Here the target is a uniaxial stress of 3.59 GPa for TiVO4 (Cmmm), within 0.40 GPa, and the quantity we vary is the strain along [001] under uniaxial stress. Calculations are done with PBEsol in Quantum ESPRESSO 7.5. Keep in mind that calculations are available only at -1, -0.5, +0.5 and +1 %, so the answer has to be one of these settings.

We start at +0.5 % and obtain 1.94 GPa. So far the result is too low. Recall that more stretching needs more tensile stress. Following that, we try +1 % next and obtain 3.78 GPa. The result lies within the tolerance, and we are done.